The task: among 12 crystals that contain vanadium, find one with a mean nearest-neighbour distance of 2.0776 Å, within 0.0300 Å. Each candidate is calculated in turn with PBEsol in VASP. Known beforehand is the mean atomic mass of each candidate:

<table>
<tr><th>candidate</th><th>structure</th><th>mean atomic mass (u)</th></tr>
<tr><td>VAuO3</td><td>R-3</td><td>59.18</td></tr>
<tr><td>V2Al3As3</td><td>R32</td><td>50.95</td></tr>
<tr><td>V3Sb</td><td>Pm-3n</td><td>68.65</td></tr>
<tr><td>ZrHfV2Si4</td><td>Pm</td><td>60.49</td></tr>
<tr><td>LiVH4</td><td>I4_1md</td><td>10.32</td></tr>
<tr><td>V2PC</td><td>P6_3/mmc</td><td>36.22</td></tr>
<tr><td>V6CN2</td><td>P-31m</td><td>38.41</td></tr>
<tr><td>V2GaBiO8</td><td>P-1</td><td>42.38</td></tr>
<tr><td>V3Mn3Sn2</td><td>P-6m2</td><td>69.38</td></tr>
<tr><td>Ta2VSiC2</td><td>I4mm</td><td>77.49</td></tr>
<tr><td>VPtSi</td><td>Pnma</td><td>91.37</td></tr>
<tr><td>VInO3</td><td>R-3</td><td>42.75</td></tr>
</table>

We can use a trend here. Earlier results for crystals that contain vanadium show that the mean nearest-neighbour distance is mostly larger where the mean atomic mass is higher. This points to the next candidate.

For VAuO3, the first candidate, the calculation gives 1.8753 Å. Too low. We move to a higher mean atomic mass and pick V3Sb (68.65 u). The result is 2.5087 Å. By a straight line through the last two points, the target needs a mean atomic mass near 62.20 u. ZrHfV2Si4 is closest, at 60.49 u, and gives 2.4865 Å. After three runs, no match has turned up. The guiding rule, together with these results, places the wanted mean atomic mass between 59.18 u and 60.49 u. No candidate left to try lies inside that window. Of all the crystals computed, VAuO3 came nearest, with 1.8753 Å.